This memo tracks a search: for GeC (P6_3/mmc), what pressure brings the maximum zone-centre phonon frequency without LO shift to 869.15 cm⁻¹ within 0.70 cm⁻¹? Each run uses r2SCAN+D3(BJ) in VASP. The settings available for runs are 0, 0.5, 1, 1.5 and 2 GPa, and only those.

At 1 GPa, the first result is 876.32 cm⁻¹. That is too high, and one run does not show which way to move, so the second run goes at 0.5 GPa. It gives 872.82 cm⁻¹. A straight line through the last two runs reaches the target at about -0.02 GPa. The nearest available setting is 0 GPa, which gives 869.11 cm⁻¹. Close enough to the target of 869.15 cm⁻¹, so we are done after three runs.